### A search among crystals of space group C222 that contain oxygen for a given Young's modulus

This section reports on a search among 13 crystals of space group C222 that contain oxygen for one with a Young's modulus of 33 GPa, with a tolerance of 4 GPa. Each candidate is calculated in turn with MACE-MPA-0 in MACE.

For each candidate, the volume per atom has been determined in earlier calculations. These values are as follows.

```
candidate   volume per atom (Å³)
HfTaGe2O8                 12.665
ZrHfMo2O8                 14.184
TaNbCr2O8                 12.514
Zr2HfTaO8                 14.104
Zr3HfO8                   14.816
Zr3TiO8                   14.191
Sc2TaNbO8                 13.593
HfGe2SnO8                 12.629
Ge3Sn9O16                 15.746
Ti2NbO6                   21.705
MgZn8CuO10                12.396
ZrGe2SnO8                 12.815
HfNbGe2O8                 12.770
```

Among crystals of space group C222 that contain oxygen, earlier results indicate that a larger volume per atom mostly goes with a lower Young's modulus. The selection of candidates is guided accordingly.

The search started from Zr2HfTaO8, for which the calculated Young's modulus is 79 GPa. As the value is too high, the search moved to a larger volume per atom, taking Ge3Sn9O16 (15.746 Å³). The outcome was 55 GPa. The last result is too high, so a crystal with a larger volume per atom was taken next: Ti2NbO6, with a volume per atom of 21.705 Å³. It gave 31 GPa. As this agrees with the target of 33 GPa, the crystal in question is the one sought, found after three runs.